Worked exercise: using PET-MAD-S 1.6 in UPET, determine the pressure for which the lattice parameter c of NbSnPbC (P3m1) equals 8.1783 Å to within 0.0040 Å. The calculations can be carried out only at the following settings: 0, 1, 2 and 3 GPa.

A first calculation at 0 GPa yields 8.2667 Å. It is known that pressure usually shortens the lattice parameters. With the present result too high, that points us towards 2 GPa, and the calculation there gives 8.2047 Å. A linear estimate from the last two runs puts the target at roughly 2.9 GPa. The nearest setting we can use is 3 GPa, and there the result is 8.1809 Å. We are within the tolerance, so the search is complete.

All of the calculations discussed so far are summarised below, in the order in which they were made.

```
pressure (GPa)   c (Å)
0               8.2667
2               8.2047
3               8.1809
```